Using VASP and r2SCAN, the volume per atom is calculated for candidates from a set of 9 crystals that contain lithium, one at a time, until a value within 0.5 Å³ of 10.5 Å³ is found.

Candidates and their known mean atomic mass:

\begin{tabular}{lrr}
\hline
candidate & structure & mean atomic mass (u) \\
\hline
Li7TaO6 & R3 & 23.25 \\
Li2O & antifluorite & 9.96 \\
Li3N & P6\_3/mmc & 8.71 \\
CsLiWO4 & I-4 & 55.38 \\
LiAgGeS3 & P2\_1 & 47.27 \\
Li2SnPbO4 & P-6m2 & 50.47 \\
LiLaV2O7 & I-4m2 & 32.70 \\
LiPt & P2\_13 & 101.01 \\
Li6PClO5 & F-43m & 14.47 \\
\hline
\end{tabular}

The choice is guided by earlier results for crystals that contain lithium: in these, the volume per atom is mostly larger where the mean atomic mass is higher.

Run 1, CsLiWO4: 20.7 Å³. The value is too high. Li3N, with its lower mean atomic mass of 8.71 u, is calculated next and yields 8.4 Å³. The two most recent results, on a straight line, reach the target at a mean atomic mass of approximately 16.68 u. Calculated next: Li6PClO5 (14.47 u), with 10.6 Å³. The result agrees with the target of 10.5 Å³ within the tolerance. This crystal is therefore the one sought, found after three runs.